The strain normal to the plane of Hf5NbC6 (C2/m) as a function of biaxial strain in the (001) plane: locating the target

We want the biaxial strain in the (001) plane at which the strain normal to the plane of Hf5NbC6 (C2/m) comes to -0.5 %, give or take 0.1 %, and we are finding it with PBE in VASP. The available settings are -2, -1, +1 and +2 %, and nothing in between can be run.

The first run, at +2 %, gives -1.0 %.
So far the result is too low. Since a crystal that is stretched in a plane usually gets thinner across it, we moved to +1 % next, and that gave -0.5 %.
That is within the tolerance, so the search ends here after two runs.